To find which of 17 crystals of space group I-4m2 reaches a volume per atom of 28.65 Å³ to within 0.90 Å³, candidates were calculated in turn using PBE as implemented in VASP 6.6.1. Each candidate's mean atomic mass, which is known in advance, appears in the following table.

```json
[
  {"candidate": "Sn2H3Br", "mean atomic mass (u)": 53.39},
  {"candidate": "Bi2Te2O", "mean atomic mass (u)": 137.83},
  {"candidate": "AlGeSbH2", "mean atomic mass (u)": 44.68},
  {"candidate": "Ga3AsN2", "mean atomic mass (u)": 52.02},
  {"candidate": "Al2Ga3P5", "mean atomic mass (u)": 41.80},
  {"candidate": "Al2Ga3Sb5", "mean atomic mass (u)": 87.19},
  {"candidate": "B3AsN2", "mean atomic mass (u)": 22.56},
  {"candidate": "KPd2Se2I", "mean atomic mass (u)": 89.46},
  {"candidate": "GaPt", "mean atomic mass (u)": 132.40},
  {"candidate": "Ga2InAs3", "mean atomic mass (u)": 79.84},
  {"candidate": "WS2", "mean atomic mass (u)": 82.65},
  {"candidate": "Ga2InP3", "mean atomic mass (u)": 57.86},
  {"candidate": "Ga2InN3", "mean atomic mass (u)": 49.38},
  {"candidate": "Si2C", "mean atomic mass (u)": 22.73},
  {"candidate": "Na4IN", "mean atomic mass (u)": 38.81},
  {"candidate": "SiC", "mean atomic mass (u)": 20.05},
  {"candidate": "MgCd2S3", "mean atomic mass (u)": 57.55}
]
```

Among crystals of space group I-4m2, a higher mean atomic mass has in earlier results mostly gone with a larger volume per atom, which served as a guide in choosing the next candidate.

The initial candidate, B3AsN2, has a calculated volume per atom of 8.28 Å³. Since the value falls short of the target, the next candidate is KPd2Se2I, whose mean atomic mass is higher at 89.46 u. Its result is 28.73 Å³. Its result meets the target of 28.65 Å³ within the tolerance, which identifies it as the crystal sought.